Calculations with WC in FLEUR MaX-R8.1 are used to identify which of 14 films with (001) faces that contain iron has a net spin moment per atom of 2.6 μB, to within 0.1 μB. They are done one candidate at a time. The crystal structures had been relaxed with PBEsol before these calculations.

Earlier calculations give the density of states near the Fermi level for each candidate, as shown below.

| candidate | crystal structure | film | DOS within 0.2 eV of the Fermi level (states/eV per atom) |
|---|---|---|---|
| MgFeNiO3(001) | – | 13 Å, Ni at the surface | 0.5 |
| AlFe4Si2(001) | – | 10 Å, Si at the surface | 0.6 |
| MnFe2Ni3(001) | P2/m | 6.1 Å | 1.2 |
| AlIn2Fe4(001) | – | 10 Å, In at the surface | 0.7 |
| AlGa2Fe4(001) | – | 10 Å, Ga at the surface | 0.7 |
| Fe(001) | bcc | 5.6 Å | 1.5 |
| MgFe2O3(001) | – | 13 Å, Fe at the surface | 0.5 |
| FeCo4Ru(001) | – | 8 Å, Ru at the surface | 1.2 |
| Al3Fe2(001) | I4/mmm | 21.4 Å | 0.9 |
| MnFe2(001) | Fmmm | 6.0 Å | 1.4 |
| Al3Fe4(001) | – | 10 Å, Al at the surface | 0.7 |
| FeCo2(001) | – | 8 Å, Fe at the surface | 1.0 |
| Fe2Co4Rh3(001) | – | 12 Å, Fe at the surface | 1.6 |
| Fe4Co(001) | I4/mmm | 7.0 Å | 1.2 |

In earlier results for films with (001) faces that contain iron, the density of states near the Fermi level and the net spin moment per atom mostly rise together: a higher density of states near the Fermi level goes with a larger net spin moment per atom. This is used to select the next candidate.

The first candidate is MgFeNiO3(001), and its net spin moment per atom comes out as 0.9 μB. Since the value lies below the target, Fe(001) follows, with its higher density of states near the Fermi level of 1.5 states/eV per atom. It yields 2.6 μB. Since this is within the tolerance, this crystal is the one that was looked for.